So here's the problem: for GaN (wurtzite), what biaxial strain in the (10-10) plane gives a band gap of 1.3 eV, to within 0.1 eV? We'll work it out with PBEsol calculations in FLEUR MaX-R8.1. We took the structures as relaxed with r2SCAN and then ran the calculations on them. We can only run the calculation at a fixed set of settings, namely 0, +1, +2 and +3 %.

Our first setting is 0 %, and it gives 1.9 eV. So the opening run was at the edge of the range, and it gave too high a value. There is no room to go further out, which means every remaining candidate is on one side. We take +2 % next and get 1.6 eV. That went the right way without reaching the target. Going further, to +3 %, gives 1.4 eV. This result is within the tolerance, which ends the search.